Films that contain indium screened for a target electron affinity

Out of 9 films that contain indium, one with an electron affinity of 4.02 eV is wanted, within 0.04 eV. The electron affinity of each candidate is calculated separately, with PBE+D3(BJ) in GPAW 26.7.0. All calculations used structures that had been relaxed beforehand with PBE.

The table below lists the band gap of every candidate, taken from earlier calculations.

```json
[
  {"candidate": "In3SbAsP(11-20)", "crystal structure": "P3m1", "film": "8.9 Å", "band gap (eV)": 0.82},
  {"candidate": "GaInAsN(11-20)", "crystal structure": "R3m", "film": "7.4 Å", "band gap (eV)": 0.22},
  {"candidate": "InP(110)", "crystal structure": "zinc blende", "film": "8.4 Å", "band gap (eV)": 1.22},
  {"candidate": "GaIn2P3(100)", "crystal structure": "I-4m2", "film": "4.1 Å", "band gap (eV)": 1.52},
  {"candidate": "AlInP2(11-20)", "crystal structure": "R3m", "film": "6.1 Å", "band gap (eV)": 0.66},
  {"candidate": "AlInO3(001)", "crystal structure": "C2/m", "film": "11.7 Å", "band gap (eV)": 0.81},
  {"candidate": "Ga3In2P5(100)", "crystal structure": "Imm2", "film": "4.0 Å", "band gap (eV)": 1.88},
  {"candidate": "AlGaInAs3(11-20)", "crystal structure": "P3m1", "film": "8.3 Å", "band gap (eV)": 1.17},
  {"candidate": "In2AsP(110)", "crystal structure": "I-42d", "film": "8.6 Å", "band gap (eV)": 0.99}
]
```

In earlier results for films that contain indium, the band gap and the electron affinity mostly move in opposite directions, so that a larger band gap tends to mean a smaller electron affinity. The candidates are picked with this in mind.

The search begins with AlInP2(11-20). Its electron affinity is 4.79 eV. The result is above the target. We therefore move to a crystal with a larger band gap, namely InP(110) (1.22 eV), which gives 4.03 eV. This crystal meets the requirement, and the search ends here.